The target is a change in volume per atom of −5.1 %, within 0.2 %. The candidates are 9 aluminium-doped crystals that contain oxygen. They are calculated one after the other with r2SCAN in VASP 6.6.1.

For each candidate, the distance to the site's neighbours is known from earlier calculations. The table shows these values.

```
candidate  crystal structure                      defect  mean distance to neighbours (Å)
PbO2                P4_2/mnm  Al-doped, cell of 24 atoms                             1.96
MgZnO2                  R-3m  Al-doped, cell of 32 atoms                             1.97
Cr2CdO4               spinel  Al-doped, cell of 28 atoms                             1.84
IrRuO4               P-42_1m  Al-doped, cell of 24 atoms                             1.91
Li2SiO3               Cmc2_1  Al-doped, cell of 36 atoms                             1.74
MgZn3O4                 P3m1  Al-doped, cell of 32 atoms                             1.80
MgScGaO4                 R3m  Al-doped, cell of 28 atoms                             1.80
Pb3O4                   Pbam  Al-doped, cell of 28 atoms                             1.99
ScZnInO4                 R3m  Al-doped, cell of 28 atoms                             1.82
```

Earlier work on aluminium-doped crystals that contain oxygen links distance to the site's neighbours to change in volume per atom. A larger distance to the site's neighbours mostly comes with a smaller change in volume per atom. The choice of candidates follows this.

First comes Al-doped PbO2. The calculated change in volume per atom is −4.6 %.

This is too high. The next candidate should have a larger distance to the site's neighbours. Al-doped MgZnO2, at 1.97 Å, gives 0.8 %.

Contrary to the rule of thumb, Al-doped MgZnO2 moved the result away from the target. The distance to the site's neighbours does not account for everything. More candidates follow. Since the result is too high, the next choice is Al-doped Pb3O4, with a larger distance to the site's neighbours of 1.99 Å. The calculation gives −5.0 %.

This is within the tolerance. The search is complete.